Search among crystals that contain gallium for a specified mean nearest-neighbour distance

Using UPET 0.3.1 with PET-OMAD-S, 14 crystals that contain gallium are screened one at a time for a mean nearest-neighbour distance of 2.1682 Å, within 0.0300 Å.

Known values of mean atomic mass for all candidates are given in the following table.

| candidate | mean atomic mass (u) |
|---|---|
| AlGa2In3As6 (C222) | 80.03 |
| AlGaAsP (P3m1) | 50.65 |
| AlGaSe3 (Cm) | 66.72 |
| GaB3As4 (P-43m) | 50.23 |
| GaInSb2 (I-42d) | 107.02 |
| Al3Ga2P5 (I-4m2) | 37.53 |
| ScV2GaO8 (P-1) | 28.71 |
| Li2GaPt (F-43m) | 69.67 |
| Ga3PN2 (P3m1) | 44.69 |
| YScGaAu (P4_2/mmc) | 100.14 |
| GaAs (wurtzite) | 72.32 |
| Ga2PN (P4/mmm) | 46.11 |
| Al7GaAs6P2 (Imm2) | 48.13 |
| Al3Ga2InN6 (P3m1) | 34.94 |

As earlier results for crystals that contain gallium show, a higher mean atomic mass usually means a larger mean nearest-neighbour distance. Candidates are chosen with this in mind.

A first calculation for AlGa2In3As6 returns 2.5134 Å.

The value is above target. A lower mean atomic mass should help, so AlGaAsP (mean atomic mass 50.65 u) was run next and gives 2.3953 Å.

Next, Al3Ga2InN6, picked for its lower mean atomic mass of 34.94 u because the last value was too high. It returns 1.9275 Å.

Drawing a straight line through the last two points places the target near a mean atomic mass of 43.02 u. Ga3PN2 (44.69 u) is nearest among those left and gives 2.0298 Å.

From the last two results, a linear estimate calls for a mean atomic mass of roughly 57.88 u. Next is GaB3As4, with 50.23 u, returning 2.1488 Å.

Since this crystal fits, the search stops after five runs.